## How the volume per atom of AlAsO4 (I-4) responds to share of As replaced by P

The aim is to find the share of As replaced by P at which the volume per atom of AlAsO4 (I-4) reaches 16.6 Å³, within 0.1 Å³. Calculations with MACE-MPA-0+D3(BJ) in MACE 0.3.16 answer this. Runs were possible only at the settings 0, 25, 50, 75 and 100 %.

A first calculation at 100 % returns 15.4 Å³. Since the first setting lies at one end of the range, a result that is too low leaves only one side open. The search moves to 75 %. This run gives 15.6 Å³. The result moved toward the target but fell short. We continue to 50 %. This gives 15.9 Å³.

The target has not yet been reached in this direction. We go on to 25 %. The result is 16.2 Å³. The last step went the right way but not far enough. The next run is at 0 %, further on. It gives 16.6 Å³. This value meets the target of 16.6 Å³ within the tolerance. The search is complete.